## Biaxial strain in the (001) plane as a handle on the minimum direct gap of TiPt2SnS8 (C2/m)

At which biaxial strain in the (001) plane does the minimum direct gap of TiPt2SnS8 (C2/m) come to 0.606 eV, within 0.004 eV? Calculations with PBE in VASP answer this. You may choose from 0, +1.2, +2.4 and +3.6 %, and no other settings are possible.

We start at 0 % and obtain 0.689 eV. Since the starting setting was an extreme one and its result came out too high, the search can only move in one direction. Trying +1.2 % gives 0.679 eV.

That moved in the right direction, though not far enough. Going further, to +3.6 %, gives 0.608 eV. The target of 0.606 eV is now met within the tolerance, and the search is complete.